Among 12 crystals of two elements, one with a minimum direct gap of 3.96 eV within 0.20 eV is searched for. Each candidate is calculated in turn with HSE06 using the unnamed plane-wave code. Relaxation of the crystal structures had been carried out with PBEsol in advance.

The following table gives the mean atomic mass of each candidate, known in advance.

\begin{tabular}{lrr}
\hline
candidate & structure & mean atomic mass (u) \\
\hline
SiC & zinc blende & 20 \\
Sr3As2 & P-3m1 & 83 \\
TiO2 & rutile & 27 \\
AlN & zinc blende & 20 \\
Al2O3 & R3m & 20 \\
Y2S3 & P-3m1 & 55 \\
Sr3As2 & Immm & 83 \\
SiGe3 & P3m1 & 61 \\
AlAs & wurtzite & 51 \\
NiF2 & rutile & 32 \\
ZrSe2 & P4\_2/nmc & 83 \\
ZnO & rock salt & 41 \\
\hline
\end{tabular}

Earlier results for crystals of two elements show that those with a higher mean atomic mass mostly have a smaller minimum direct gap. This is used to guide the choice of candidates.

1. A minimum direct gap of 5.50 eV is obtained for AlN, the first candidate.
2. Since the value is too high, ZnO is calculated next for its higher mean atomic mass of 41 u. The result is 3.92 eV.

With two runs made in total, this crystal is identified as the one sought.